The question here is which of 10 crystals that contain selenium has a Debye temperature of 202.3 K, to within 4.0 K. I calculated the Debye temperature of the candidates one after another with PET-OMAD-S, using UPET. Table 1 lists the volume per atom of each candidate, taken from earlier calculations.

\begin{tabular}{lrr}
\hline
candidate & structure & volume per atom (Å³) \\
\hline
BeCd2TeSe2 & P3m1 & 26.041 \\
Sc2SeS & P4/mmm & 18.347 \\
ZnCu2GeSe4 & I-42m & 21.380 \\
KNaSe & half-Heusler & 31.698 \\
Zn4Te3Se & P3m1 & 26.601 \\
Cd2Hg6SeS7 & Cm & 25.583 \\
Y4Se3S & Pm-3m & 22.286 \\
Li3PSe2S2 & Fmm2 & 20.699 \\
CsYSe2 & R-3m & 31.147 \\
TaVSe5 & P-1 & 20.803 \\
\hline
\end{tabular}

Among crystals that contain selenium, a larger volume per atom has in earlier calculations mostly gone together with a lower Debye temperature, and I relied on this to choose the next candidate.

I began with KNaSe and found a Debye temperature of 176.5 K.

With the result too low, I selected Zn4Te3Se, which has a smaller volume per atom of 26.601 Å³. It yielded 229.6 K.

That is too high. Moving to a larger volume per atom, I calculated CsYSe2, whose volume per atom is 31.147 Å³, and found 226.2 K.

After three runs, the search ends without a match. The results so far, together with the rule that guided the search, place the wanted crystal at a volume per atom between 31.147 Å³ and 31.698 Å³, yet none of the untried candidates falls in that interval. The closest value I obtained was 226.2 K, for CsYSe2.